Which of 12 crystals of four elements has a Debye temperature within 10.0 K of 339.2 K? Candidates are calculated one by one with PET-OMat-S in UPET 0.3.1. Earlier calculations provide the mean nearest-neighbour distance of all candidates. They are collected in the table below.

| candidate | mean nearest-neighbour distance (Å) |
|---|---|
| SiGe5SnC5 (Pm) | 1.95 |
| AlIn6Sb3As4 (R3m) | 2.70 |
| Nb2W3C2N3 (Pm) | 2.21 |
| Al4Sb2AsP (Fmm2) | 2.49 |
| Al2GaIn2P5 (Cm) | 2.42 |
| Hf6VSiC4 (P-6m2) | 2.37 |
| Cd3Pt3SnSb (Pm) | 2.73 |
| Sr2Ca2GeSn (Pmn2_1) | 3.20 |
| TaNb3As2P2 (Pmm2) | 2.57 |
| Hg2SnTe2Se (P-3m1) | 3.03 |
| LiAgOs2O6 (R32) | 2.00 |
| ZrMn6Al3As3 (P-6m2) | 2.56 |

The candidates are crystals of four elements. For such crystals of four elements, earlier results link a larger mean nearest-neighbour distance with a lower Debye temperature in most cases. The choice relies on this link. The first candidate is AlIn6Sb3As4, with a Debye temperature of 216.1 K. To bring the value up, Al2GaIn2P5 is calculated next, with a smaller mean nearest-neighbour distance of 2.42 Å. It yields 385.9 K. On a linear estimate, the target corresponds to a mean nearest-neighbour distance of about 2.50 Å. Among the candidates not yet tried, Al4Sb2AsP is closest with 2.49 Å. Its result is 343.4 K. This crystal is the one that was looked for, and the search ends here.